# Tuning the volume per atom of GaSn11 (Cm) by biaxial strain in the (001) plane

This search looks for the biaxial strain in the (001) plane that brings the volume per atom of GaSn11 (Cm) to 27.029 Å³. A deviation of up to 0.030 Å³ is accepted. All runs use MACE-MPA-0 in MACE. The set of possible settings was limited to -2.4, -1.6, -0.8 and 0 %.

A first calculation at 0 % returns 27.662 Å³. The result so far is too high. It is known that stretching a crystal usually gives it more volume. The next run therefore uses -0.8 %. It gives 27.427 Å³.

A linear estimate from the last two points puts the target near -2.15 %. We run at -2.4 %, the closest setting available. The result is 27.015 Å³. The result falls within the tolerance. In total, the search took three runs.